This section looks among 8 sheets that contain selenium for one whose electron affinity lies within 0.050 eV of 4.017 eV. Each candidate was calculated in turn with PBEsol in GPAW. The structures used here had previously been relaxed with r2SCAN+D3(BJ).

For each candidate, the band gap was already available from earlier calculations. These values are as follows.

```
candidate           form  band gap (eV)
BiSbTeSe2   single layer          0.830
Pt2SnSe4S2      2 layers          1.258
Hf3SeS5         2 layers          1.010
MoTeSe          4 layers          0.459
WMoSe3S         2 layers          1.142
MoSe2           2 layers          1.192
ZrPtSn2Se8  single layer          0.324
HfSeS           3 layers          0.538
```

Earlier results show a tendency among sheets that contain selenium: a larger band gap mostly goes with a smaller electron affinity. This served as a guide for the choice.

I began with BiSbTeSe2, which gave 4.618 eV.

The value was too high. MoSe2 has a larger band gap (1.192 eV) and gave 4.013 eV.

With this result inside the tolerance, this crystal is the one sought, found after two runs.